The task is to find the strain along [010] under uniaxial stress at which the minimum direct gap of Ga2O3 (C2/m) reaches 2.172 eV, within 0.010 eV. Calculations with PBE in CP2K 2026.2 answer it. The structures used here come from an earlier relaxation with PBEsol. The search is limited to -3, -1.5, 0, +1.5 and +3 %. Runs cannot be made at any other setting.

First run: at 0 %, the value is 2.273 eV. The result lies above the target. A second setting is needed to see the trend. At −3 %, the value is 2.391 eV. A linear estimate from the last two runs points to about +2.6 %. The closest setting that can be used is +3 %. The result there is 2.130 eV. A straight line through the last two runs reaches the target at about +2.0 %. The nearest available setting is +1.5 %. It gives 2.204 eV. The target, 2.172 eV, sits between two neighbouring settings. These are +1.5 % and +3 %. Each result is outside the tolerance. +1.5 % gives the nearer value, 2.204 eV. Interpolating between them gives roughly +2.1 %.